Calculations with PBE+D3(BJ) in GPAW 26.7.0 are used to search 8 sheets that contain phosphorus for an effective electron mass of 0.628 mₑ, within 0.020 mₑ. One candidate is calculated at a time. For each candidate, the band gap is already known from previous calculations and is listed below.

\begin{tabular}{lrr}
\hline
candidate & form & band gap (eV) \\
\hline
SbPO4 & single layer & 4.4 \\
ZnPS3 & single layer & 2.2 \\
GeP & 3 layers & 0.5 \\
AuAsP2Se7 & single layer & 0.7 \\
ZrPI & single layer & 1.6 \\
Si2AsP & 2 layers & 1.1 \\
Zn2PI & 2 layers & 1.0 \\
AgSbP2Se6 & 2 layers & 1.1 \\
\hline
\end{tabular}

Previous results for sheets that contain phosphorus suggest that a larger band gap is mostly accompanied by a larger effective electron mass. The next candidate is chosen on this basis.

The search begins with Zn2PI. Its effective electron mass is calculated as 0.188 mₑ.

The result lies below the target, so ZnPS3 is taken next because of its larger band gap of 2.2 eV. It gives 0.264 mₑ.

To raise the result, the next crystal has a larger band gap: SbPO4, at 4.4 eV. Its calculation gives 1.737 mₑ.

After three runs, no untried candidate lies within the expected range of band gap, which runs from 2.2 eV to 4.4 eV. The nearest value recorded was 0.264 mₑ, for ZnPS3. The search therefore ends here without a result.